Question: which of 14 crystals of three elements has a maximum zone-centre phonon frequency without LO shift of 719 cm⁻¹, within 20 cm⁻¹? The maximum zone-centre phonon frequency without LO shift is calculated for one candidate at a time with SevenNet-l3i5 in SevenNet.

Earlier calculations give the bulk modulus for every candidate, as listed below.

| candidate | bulk modulus (GPa) |
|---|---|
| AlInMo6 (Pm-3) | 253.02 |
| Rb4MoS4 (P-43m) | 8.28 |
| Fe6CoPt (P4/mmm) | 242.28 |
| Zn3CdO4 (Cm) | 119.35 |
| ScGa3O6 (R3) | 182.58 |
| TaNbN2 (P321) | 269.82 |
| CdSnO3 (R32) | 138.42 |
| MgNi4Si (P-6m2) | 174.72 |
| NiCuSn8 (C222) | 49.63 |
| Si3Sn4C (P3m1) | 56.54 |
| BaTiTe3 (P6_3/mmc) | 38.37 |
| Mg3Te2Se (P6_3mc) | 35.38 |
| Y4PN3 (Pm-3m) | 112.98 |
| TiMo2C3 (P-6m2) | 331.32 |

For crystals of three elements, earlier results link a higher bulk modulus to a higher maximum zone-centre phonon frequency without LO shift in most cases. The choice of candidates follows that trend. The first candidate is Fe6CoPt, and its maximum zone-centre phonon frequency without LO shift comes out as 285 cm⁻¹. Next, TiMo2C3, picked for its higher bulk modulus of 331.32 GPa because the last value was too low. It returns 728 cm⁻¹. Target of 719 cm⁻¹ met. This crystal is the one the search was after.